Finding the biaxial strain in the (111) plane that gives Mg3ZnTe4 (P-43m) a chosen density

The question is which biaxial strain in the (111) plane brings the density of Mg3ZnTe4 (P-43m) to 3.88 g/cm³, within 0.01 g/cm³. Runs with MS1 in VASP are used to find it. Each calculation must use one of the settings 0, +1.5, +3 and +4.5 %. Settings outside this list are not available.

The first run, at 0 %, gives 4.11 g/cm³. It is known that stretching a crystal usually lowers its density. With the current value too high, this fixes the side on which the next setting lies. The run at +1.5 % gave 4.03 g/cm³. Following a straight line through the two latest results, the target should lie near +4.3 %. The run is made at +4.5 % and yields 3.88 g/cm³. The target was 3.88 g/cm³, and this result lies within the tolerance. The search therefore ends.